**Tuning the formation energy of Si3GeO8 (P3) by share of Si replaced by Sn**

For Si3GeO8 (P3), the share of Si replaced by Sn is varied until the formation energy comes to −1.564 eV/atom within 0.080 eV/atom. Method: PBE, program: VASP. No settings other than 0, 33.3, 66.7 and 100 % can be run.

The search begins at 100 %, which gives −1.356 eV/atom. Since the first run, at the outermost setting, came out too high, the search is confined to the settings on one side of it. The next run, at 33.3 %, gave −2.112 eV/atom. The last two runs, joined by a straight line, put the target near 82 %. At 66.7 %, the nearest available setting, −1.735 eV/atom is obtained. No setting meets the tolerance. The target of −1.564 eV/atom lies between the results for 66.7 % and 100 %, which are neighbouring settings, but neither result is close enough. The closest is 66.7 %, with −1.735 eV/atom. A straight line between the two results reaches the target at about 82 %.

All runs described above are listed below in the order in which they were carried out.

```
share replaced (%)  formation energy (eV/atom)
100                                     −1.356
33.3                                    −2.112
66.7                                    −1.735
```